Among 15 crystals that contain tin, we look for one with a maximum zone-centre phonon frequency without LO shift of 176 cm⁻¹ within 30 cm⁻¹, calculating the maximum zone-centre phonon frequency without LO shift with MACE-MPA-0+D3(BJ) in MACE for one candidate at a time. We start from the known mean atomic mass of the candidates, listed below.

```
candidate,structure,mean atomic mass (u)
PtSnS4,P-3m1,73.7
Na2ZnSnO4,C222_1,36.8
CaTi2SnO6,P4/mmm,35.1
Mg4ZrSnO8,P2/m,31.1
MgZn2SnO4,P-42m,42.2
GeSnSe4,P-42_1m,84.5
Pd3Sn,Cu3Au type,109.5
HfZn2SnO6,R3,52.4
TiSn2Pb3O9,Pm,70.1
Ca2TiSnO6,Fm-3m,34.3
SnSiO4,F-43m,35.1
ZrSnPb2O6,Amm2,72.0
SiSn3S8,C2/m,53.4
Sn2CO2,I-4m2,56.3
ZrSnPb2O6,R3m,72.0
```

The choice follows a trend from earlier results for crystals that contain tin: where the mean atomic mass is higher, the maximum zone-centre phonon frequency without LO shift is mostly lower. We calculate Mg4ZrSnO8 first and obtain 682 cm⁻¹. To bring the result down, we take a crystal with a higher mean atomic mass, namely PtSnS4 at 73.7 u. Its result is 337 cm⁻¹. From a linear estimate through the last two results, the target lies at a mean atomic mass of about 93.6 u. The closest remaining crystal, GeSnSe4 (84.5 u), gives 187 cm⁻¹. The result matches the target within the tolerance, which identifies this crystal as the one sought.